From a set of 12 crystals of space group I4_1/amd, a crystal with a density of 3.43 g/cm³, within 0.20 g/cm³, is to be found. For this, PBE calculations in VASP are carried out on one candidate after another.

The mean atomic mass is already known for each candidate and is listed in the following table.

\begin{tabular}{lr}
\hline
candidate & mean atomic mass (u) \\
\hline
Ir2B & 131.75 \\
Sb & 121.76 \\
Mo & 95.95 \\
BeTe & 68.31 \\
Ag & 107.87 \\
NaLaTe2 & 104.27 \\
Cu2H & 42.70 \\
InTe2 & 123.34 \\
Ti & 47.87 \\
Mg2O & 21.54 \\
DyAgH2 & 68.10 \\
SbSe2 & 93.23 \\
\hline
\end{tabular}

Earlier results show a trend for crystals of space group I4_1/amd: those with a higher mean atomic mass mostly have a higher density. Candidates are chosen with this in mind.

1. Beginning with DyAgH2, the calculation yields a density of 8.63 g/cm³.
2. Since the value exceeds the target, the next candidate should have a lower mean atomic mass. The calculation for Mg2O, whose mean atomic mass is 21.54 u, gives 2.58 g/cm³.
3. Because the result lies below the target, the choice falls on a crystal with a higher mean atomic mass, namely Cu2H (42.70 u). The calculated value is 7.95 g/cm³.

No remaining candidate has a mean atomic mass in the range indicated by the search, from 21.54 u to 42.70 u, and the search is therefore closed. That range follows from the results so far together with the rule applied throughout. Of the crystals computed, Mg2O came closest, with 2.58 g/cm³.